Which of the crystals that contain arsenic has the wanted estimated Vickers hardness

Which of 11 crystals that contain arsenic has an estimated Vickers hardness of 2.9 GPa, within 0.1 GPa? Candidates are calculated one by one with SevenNet-0 in SevenNet.

Below, the volume per atom of each candidate, taken from earlier calculations.

| candidate | structure | volume per atom (Å³) |
|---|---|---|
| Al3SbAs2 | Cm | 25.46 |
| Al4GaB3As8 | Cm | 19.72 |
| In3SbAs2 | P3m1 | 31.91 |
| Al4Sb3As | Cm | 28.33 |
| Al4BSb2As3 | Imm2 | 23.34 |
| Al2SbAs | P-4m2 | 26.55 |
| In3SbAsP | P3m1 | 30.69 |
| In3SbAsP | Cm | 30.59 |
| Al12Sb2AsP9 | Cm | 22.16 |
| In2BAs2P | I-4m2 | 22.08 |
| Al4As3P | Cm | 22.79 |

In earlier results on crystals that contain arsenic, volumes per atom and estimated Vickers hardnesses mostly move in opposite directions: a larger volume per atom, a lower estimated Vickers hardness. That guides the choice.

Starting with Al4As3P gives 5.5 GPa. To bring the value down, the next candidate has a larger volume per atom: In3SbAsP (Cm) (30.59 Å³). It returns 2.3 GPa. Linear estimate from the last two results: a volume per atom near 29.13 Å³. Of the remaining candidates, Al4Sb3As, at 28.33 Å³, comes nearest. Result: 2.9 GPa. The search ends here, after three runs. This crystal is the one sought.